Among 12 crystals that contain oxygen, the aim is to find a crystal with an effective electron mass of 1.217 mₑ, within 0.040 mₑ. The calculations use PBEsol+D3 in GPAW and treat one candidate at a time. The crystal structures had been relaxed with PBEsol before these calculations.

The following table lists the minimum direct gap of each candidate, taken from earlier calculations.

```
candidate,minimum direct gap (eV)
SnSiO4 (P2_12_12),2.50
ZnSiO3 (R32),3.60
NaCuH2O2 (C2),2.29
Mg2ZnO3 (P-3m1),3.15
RbCuH2O2 (C2),2.39
Si2GeSnO8 (Cmm2),2.40
RbLaSn2O6 (P4/mmm),1.85
MgZn2O3 (P3m1),1.19
CO2 (P4_12_12),6.80
CaZn3O4 (P3m1),1.04
KCuH2O2 (C2),2.44
Na2ZnGeO4 (C222_1),2.75
```

For crystals that contain oxygen, earlier results indicate that the minimum direct gap and the effective electron mass tend to rise together: a larger minimum direct gap mostly means a larger effective electron mass. The choice of candidates follows this.

1. For the first candidate, SnSiO4, the calculated effective electron mass is 0.270 mₑ.
2. This is too low, so a crystal with a larger minimum direct gap is next: CO2, whose minimum direct gap is 6.80 eV. It gives 1.208 mₑ.

This matches the target of 1.217 mₑ, so the search stops with this crystal.